Which pressure gives HfTi2TaSi4 (Pmmm) a density of 8.3 g/cm³, within 0.1 g/cm³? Runs with PBEsol in VASP 6.6.1 are carried out until this is settled. The setup permits calculations at 0, 3, 6 and 12 GPa, and no other values can be chosen.

The run at 0 GPa serves as a starting point and gives 7.7 g/cm³. It is known that pressure raises the density. With the present value too low, the search therefore continues with 3 GPa, and the result is 7.9 g/cm³. The result approached the target but did not reach it. The next run, at 6 GPa, gives 8.1 g/cm³. The last step went in the right direction but not far enough, so the next run is made further on, at 12 GPa. It gives 8.3 g/cm³. With this value the target of 8.3 g/cm³ is met within the tolerance, and the search is finished.

The table below lists all runs described above, in the order in which they were carried out.

<table>
<tr><th>pressure (GPa)</th><th>density (g/cm³)</th></tr>
<tr><td>0</td><td>7.7</td></tr>
<tr><td>3</td><td>7.9</td></tr>
<tr><td>6</td><td>8.1</td></tr>
<tr><td>12</td><td>8.3</td></tr>
</table>